Which of these 13 films with (110) faces has an electron affinity of 5.3 eV, to within 0.2 eV? To find out, we calculate the electron affinity for one candidate at a time, using PBE+rVV10L in VASP. The atomic positions and cell shapes come from an earlier relaxation with PBE. Before we begin, it helps to look at the band gap of each candidate. The values come from earlier calculations and are shown below.

```
candidate     crystal structure                    film  band gap (eV)
GaSb(110)           zinc blende                  13.2 Å            0.4
NaAgCl2(110)                  –  8 Å, Ag at the surface            2.2
BAs(110)            zinc blende                  20.4 Å            0.3
NaLaO2(110)            I4_1/amd                   5.1 Å            1.1
NaLiCl2(110)                  –  8 Å, Li at the surface            4.5
NaCl(110)             rock salt                  14.1 Å            4.2
K2IBr(110)               P4/mmm                  11.9 Å            3.2
KNaCl2(110)                   –   8 Å, K at the surface            4.3
CsI(110)              CsCl type                  13.2 Å            3.3
Ge2N2O(110)                Imm2                  11.8 Å            1.7
TiSnS4(110)                Imma                   5.1 Å            0.9
SiGe(110)           zinc blende        15.8 Å, H-capped            0.9
BaSrO2(110)              P4/mmm                  13.6 Å            1.9
```

Among films with (110) faces, a larger band gap mostly goes together with a smaller electron affinity, as earlier results show. This gives us a useful hint for choosing the next candidate.

Our first choice is NaCl(110), and the calculation gives 2.1 eV. Since the value is too low, a crystal with a smaller band gap is chosen next. This is TiSnS4(110), with 0.9 eV, and it gives 5.2 eV. That is within the tolerance, which means we have found the crystal we wanted.